We calculate the volume per atom of HfMo5CN5 (P3m1) with PBEsol in the unnamed plane-wave code at several values of the biaxial strain in the (11-20) plane, and stop when it reaches 9.637 Å³ within 0.030 Å³. At present the workflow accepts just the settings -4.5, -3, -1.5 and 0 %.

The first run, at 0 %, gives 10.147 Å³.
The last run leaves the value too high. It is known that stretching a crystal usually gives it more volume. Accordingly, the next run takes −3 %, giving 9.780 Å³.
Drawing a straight line through the last two results, we expect the target at about −4.2 %. The closest setting we can use is −4.5 %, which gives 9.622 Å³.
This is within the tolerance, so the search ends.